Screening films with (100) faces that contain sulfur by ionisation energy

For 12 films with (100) faces that contain sulfur, r2SCAN calculations in VASP determine the ionisation energy one crystal at a time until one matches 5.35 eV within 0.05 eV. The table below shows the band gap of each candidate, as found in earlier calculations.

```
candidate        crystal structure    film  band gap (eV)
Zn5TeS4(100)                 I-4m2   7.8 Å          1.884
Pb4TeSeS2(100)                C2/m  14.1 Å          1.448
Zn5TeSe2S2(100)               Imm2   6.0 Å          1.914
KAuS(100)                     Cmcm  15.7 Å          2.392
Cd2SeS(100)                 Pmn2_1   8.6 Å          1.938
Zn3Se2S(100)                Cmc2_1  17.6 Å          2.481
ThSO(100)                   P4/nmm   3.9 Å          3.747
CuSbS2(100)                   Pnma  12.0 Å          0.300
BaTeS2(100)                P-42_1m  10.8 Å          1.329
CdHg4S5(100)                  Imm2   4.2 Å          1.638
ZrSiS(100)                  P4/nmm   7.0 Å          0.153
Pb4Te3S(100)                  C2/m  21.8 Å          1.056
```

Earlier results for films with (100) faces that contain sulfur show that those with a larger band gap mostly have a higher ionisation energy. This guides the choice among the candidates.

We start with Cd2SeS(100), whose ionisation energy comes out as 6.13 eV. Since the value is too high, we move to a smaller band gap and calculate Pb4Te3S(100) (1.056 eV), which yields 5.25 eV. From a straight line through the last two points, the target lies at a band gap near 1.156 eV. The nearest remaining crystal, BaTeS2(100) at 1.329 eV, returns 5.33 eV. This crystal reaches the target of 5.35 eV within the tolerance, and the search stops.